The aim is to find the share of Si replaced by C at which the lattice parameter a of Si2Ge3 (Cm) reaches 19.615 Å, within 0.200 Å. Calculations with LDA in GPAW 26.7.0 are used to answer this. Calculations are available only at the settings 0, 25, 50, 75 and 100 %.

Starting at 50 %, the calculation produces 18.815 Å. The value is below the target, and one result alone does not indicate the direction to go. A second run at 25 % gives 19.679 Å. This is close enough to the target of 19.615 Å, and the search stops.